The target is an elastic constant C33 of 201.6 GPa, with a tolerance of 10.0 GPa, and the candidates are 10 crystals of space group P6_3/mmc that contain silicon. Their elastic constant C33 is calculated individually with PET-MAD-S 1.6 in UPET.

The formation energy of each candidate is known from earlier calculations and is listed in the following table.

```
candidate,formation energy (eV/atom)
CdCuSi,0.2486
V4SiC3,-0.6137
Ta4SiC3,-0.6859
MgHfSi,-0.2403
CuAgSi,0.2342
CdSiPb,0.4650
Ti4SiC3,-0.9941
HfTiSi,-0.5523
Zr4SiC3,-0.9808
Hf4SiC3,-1.0205
```

In earlier results for crystals of space group P6_3/mmc that contain silicon, the formation energy and the elastic constant C33 mostly move in opposite directions, a higher formation energy corresponding to a lower elastic constant C33. This trend directs the search.

Starting with CdCuSi, one obtains 71.3 GPa. Since the value is too low, the search moves to a lower formation energy and takes MgHfSi (−0.2403 eV/atom), which yields 195.1 GPa. This is the crystal that was looked for, and the search stops here.